Search over pressure for a target minimum direct gap in BeCdSi2P4 (I-4)

This search looks for the pressure at which BeCdSi2P4 (I-4) has a minimum direct gap of 1.32 eV, within 0.01 eV. Each run uses PBE in VASP 6.6.1. Runs are available only at 0, 4, 8, 12 and 16 GPa.

Run one is at 0 GPa and gives 1.45 eV.

The starting setting was the most extreme one available. Its value exceeded the target. Settings on the far side do not exist, so the search moved the other way. With 4 GPa, the value is 1.38 eV.

A linear estimate from the last two runs puts the target near 7.4 GPa. The closest setting is 8 GPa, which gives 1.32 eV.

This value lies close enough to the target of 1.32 eV. The search is complete.